The question for ZnNi4O5 (Immm) is this: at which biaxial strain in the (001) plane does its mean nearest-neighbour distance come to 2.103 Å, within 0.001 Å? Calculations with PBE in VASP will tell us. We should keep in mind that runs are possible only at 0, +1, +2 and +3 %.

We begin at 0 %, where the calculation yields 2.098 Å. So far the result is too low. Physics tells us that stretching a crystal usually moves its atoms apart, and following that hint we move to +1 %, where the value comes out at 2.103 Å. Since this is within the tolerance of the target, the search ends at this point.